In this example, the question is at which strain along [010] under uniaxial stress the density of KHf2BiO6 (Pmm2) reaches 8.19 g/cm³, within 0.01 g/cm³. To answer it, we run calculations with PBE in VASP. Before you choose, check which settings are available. The calculations exist only for -3, -1.5, 0, +1.5 and +3 %.

To begin, a run at 0 % yields 8.10 g/cm³. So far the value is too low. Since stretching a crystal usually lowers its density, the next setting should lie on the side this points to, so we try −1.5 %. It gives 8.15 g/cm³.

Next, we draw a straight line through the last two points. It meets the target near −2.7 %, so we run at −3 %, the closest setting, and get 8.19 g/cm³. Since this lies within the tolerance, no further runs are needed.